For Sc3Al3Ga5BN12 (P31m) I looked for the biaxial strain in the (10-10) plane that gives a mean nearest-neighbour distance of 1.8559 Å, accepting a deviation of up to 0.0010 Å. The calculations were done with PBEsol in the unnamed code. My runs are limited to -3, -2, -1 and 0 %.

My first setting was 0 %, which gives 1.8726 Å. Status: the value is too high. From physics, stretching a crystal usually moves its atoms apart. I therefore ran -1 % next, which returned 1.8636 Å.

From the last two runs, a linear estimate points to about -1.9 %, so I chose -2 % as the nearest available setting. It gives 1.8557 Å. That is within tolerance, so I stopped there.